Which of 11 crystals that contain sulfur has a band gap of 1.90 eV within 0.20 eV? The band gap is calculated with TASK in GPAW 26.7.0, one candidate at a time. Prior to these calculations, the structures were relaxed with HSE06. For all candidates, the mean atomic mass is known beforehand and listed below.

```
candidate          mean atomic mass (u)
GaInS2 (R3m)                       62.2
SnS2 (Fd-3m)                       60.9
MgCu2GeSe2S2 (C2)                  55.8
MgS (zinc blende)                  28.2
CuBiS2 (I-42d)                     84.2
SnS (Cmcm)                         75.4
AgGaS2 (I-42d)                     60.4
YScAg2S4 (Cmm2)                    59.7
AlAgS2 (P3m1)                      49.7
MgS (NiAs type)                    28.2
AlCd2AgS4 (I-42m)                  61.0
```

For crystals that contain sulfur, earlier results indicate that the band gap is mostly smaller where the mean atomic mass is higher. This guides the choice.

We start with GaInS2, whose band gap comes out as 1.26 eV.

A lower mean atomic mass should raise the result, so MgCu2GeSe2S2 (55.8 u) is calculated next, giving 1.36 eV.

Too low. The next candidate has a lower mean atomic mass: AlAgS2, at 49.7 u, gives 3.13 eV.

The search ended with no match. The guiding rule and the results so far place the mean atomic mass of the wanted crystal between 49.7 u and 55.8 u. No untried candidate lies in this interval. Closest result: MgCu2GeSe2S2, with 1.36 eV.